Which of 10 films with (11-20) faces has a surface energy of 0.81 J/m², to within 0.10 J/m²? The surface energy is calculated for one candidate after another with PBE in the unnamed code.

Earlier calculations already provide mean nearest-neighbour distance for all candidates, summarised in this table.

```
candidate           crystal structure    film  mean nearest-neighbour distance (Å)
GeSn4C3(11-20)                    R3m   9.4 Å                                 2.24
CoPtSi4(11-20)                   R-3m   5.8 Å                                 2.31
MgZn3O4(11-20)                   R-3m   7.6 Å                                 2.05
NbN(11-20)                    WC type   4.4 Å                                 2.12
SiGe6C(11-20)                    P3m1   7.7 Å                                 2.26
HfTaC2(11-20)                    R-3m   4.8 Å                                 2.19
AlInSbAs(11-20)                  P3m1  15.3 Å                                 2.57
InCuO2(11-20)                     R3m   5.2 Å                                 1.95
Cd2Hg2Te3Se(11-20)                R3m   9.3 Å                                 2.74
Sc2SeC(11-20)                     R3m   5.7 Å                                 2.20
```

Guiding the choice is a rule from earlier results for films with (11-20) faces: as mean nearest-neighbour distance rises, surface energy mostly falls.

Starting with MgZn3O4(11-20), the calculation gives 1.56 J/m².

Too high. Next is Sc2SeC(11-20), whose mean nearest-neighbour distance of 2.20 Å is larger, with a result of 0.76 J/m².

Here the result is within the tolerance around the target 0.81 J/m², so this is the crystal sought.